The question is at which thickness of a film with (110) faces the band gap of CdS (zinc blende) reaches 1.35 eV, within 0.03 eV. Calculations with LDA in GPAW answer it. Structures were not relaxed in this step. They had been relaxed beforehand with PBE. The set of accessible settings is limited to 4.2, 6.3, 8.4 and 10.5 Å.

The first run is made at 8.4 Å. It gives 1.46 eV. The result lies above the target. The direction of change is not yet known. A second run follows at 4.2 Å. It gives 1.93 eV.

The direction was wrong. A run at 10.5 Å follows on the other side and gives 1.34 eV. The condition is fulfilled. No further runs are needed.